**Which of the crystals of space group R3m meets a target minimum direct gap?**

Using VASP 6.6.1 at the EV93 level, we calculate the minimum direct gap of 9 crystals of space group R3m one at a time until a value of 0.737 eV, within 0.090 eV, is found. The crystal structures had previously been relaxed with r2SCAN.

The candidates and their known values of the mean atomic mass are given in the following table.

```
candidate    mean atomic mass (u)
Zn2CdHgSe4                   95.0
Zn2CdHgS4                    71.5
Zn2CdHgTe4                  119.3
ZnS                          48.7
MgCd4Te3Se2                 101.5
SiC                          20.0
Cd4HgTe3Se2                 119.1
ZnCd4Te3Se2                 105.6
Ga2O3                        37.5
```

For crystals of space group R3m, earlier data suggest that the minimum direct gap is mostly smaller where the mean atomic mass is higher, which is used to direct the search.

1. The search starts with ZnS, yielding 2.917 eV.
2. As this exceeds the target, a crystal with a higher mean atomic mass is chosen next: Zn2CdHgTe4, with 119.3 u, which gives 0.703 eV.

The result agrees with 0.737 eV within the tolerance, so this crystal is the one sought.